### Selecting from crystals of space group I4/mcm by minimum direct gap

Among 11 crystals of space group I4/mcm, I searched for one whose minimum direct gap is 4.9 eV to within 0.2 eV. Each candidate was calculated separately with LAK in VASP. The geometries come from a prior relaxation with r2SCAN.

For every candidate, the mean atomic mass was known beforehand. It is listed below.

| candidate | mean atomic mass (u) |
|---|---|
| Na3SeO4F | 25.7 |
| HfPbO3 | 86.7 |
| TlPbBr3 | 130.3 |
| TlAgI2 | 141.5 |
| SrHfO3 | 62.8 |
| CuAgI2 | 106.3 |
| K3SeO4F | 31.0 |
| GaInTe2 | 109.9 |
| InSe | 96.9 |
| SrTiO3 | 36.7 |
| Tl3SeO4F | 86.1 |

To choose among the candidates, I rely on earlier results for crystals of space group I4/mcm, which show that those with a higher mean atomic mass mostly have a smaller minimum direct gap. I started with TlAgI2 and obtained 2.1 eV. The result is below the target. Next came Tl3SeO4F, with a lower mean atomic mass of 86.1 u, which gave 3.5 eV. By a linear estimate from the last two results, the target corresponds to a mean atomic mass near 30.7 u. The closest candidate left is K3SeO4F, at 31.0 u. It gave 5.0 eV. That matches the target of 4.9 eV within the tolerance, so this is the crystal I was after.